### Finding the strain along [100] under uniaxial stress that gives Li2ZnCdP2 (P-4m2) a chosen uniaxial stress

We look for the strain along [100] under uniaxial stress at which the uniaxial stress of Li2ZnCdP2 (P-4m2) reaches 1.071 GPa within 0.200 GPa, and answer this with PBE calculations in GPAW. Only the settings -2, -1, +1 and +2 % are open to calculation.

The search begins at -2 %, where the result is -2.202 GPa. The value so far is too low. Since more stretching needs more tensile stress, the next run moves to +1 %, which gives 1.035 GPa. The value falls within the tolerance, and the search concludes here.